Target electron affinity within films that contain gallium

Among 13 films that contain gallium, one with an electron affinity of 4.528 eV within 0.040 eV is sought. PBE calculations in SIESTA 5.4.2, one candidate at a time. Each candidate's band gap is already known from earlier calculations:

```
candidate           crystal structure                     film  band gap (eV)
Ga2AsN(11-20)                    P3m1                    5.4 Å          0.542
GaSb(110)                 zinc blende                    4.4 Å          1.004
CaGa2GeTe(11-20)               P6_3mc                    4.2 Å          0.679
ScGaIn2O6(11-20)                P-6m2                    3.4 Å          2.134
AlGa2In2As5(11-20)                R3m                    6.3 Å          0.487
Li2AlGaO4(010)                   C2/m                    5.8 Å          2.852
AlGa2P3(100)                   Cmc2_1                   17.5 Å          1.601
Ga2PN(11-20)                      R3m                    5.3 Å          0.682
Ga3In2As5(11-20)                  R3m                    4.2 Å          1.656
GaIn4As5(100)                    Imm2                    4.3 Å          1.641
GaInAsN(11-20)                   P3m1                    7.6 Å          0.573
GaIn2As3(11-20)                     –  11 Å, As at the surface          0.769
GaIn5As6(010)                      Cm                   13.0 Å          0.566
```

For films that contain gallium, earlier results link a larger band gap mostly to a smaller electron affinity. The choice of candidates follows this.

1. First candidate: ScGaIn2O6(11-20), 3.932 eV.
2. Since the target is undershot, the next candidate is GaSb(110), whose band gap is smaller at 1.004 eV, and it returns 3.696 eV.
3. Against the rule of thumb, the result for GaSb(110) moved away from the target. Band gap alone does not decide it. Search continues. Since the result falls short, the next pick has a smaller band gap: AlGa2In2As5(11-20) at 0.487 eV, yielding 4.522 eV.

Match found after three runs: this crystal meets 4.528 eV within tolerance.